Here the goal is a density of 7.707 g/cm³ for Al2CoRu (Heusler), within 0.030 g/cm³, and the setting to vary is pressure. All runs use PBEsol in VASP. The available runs are at 0, 5, 10, 15 and 20 GPa, and computing at any other setting was not possible.

At 0 GPa, the first calculation comes out at 7.236 g/cm³. The value so far is too low. Since pressure raises the density, the next setting to try is 10 GPa, which gave 7.563 g/cm³. Based on a straight line through the previous two runs, about 14.4 GPa should do it. Running at 15 GPa, the nearest option, gives 7.712 g/cm³. That matches 7.707 g/cm³ within tolerance, so the search is done.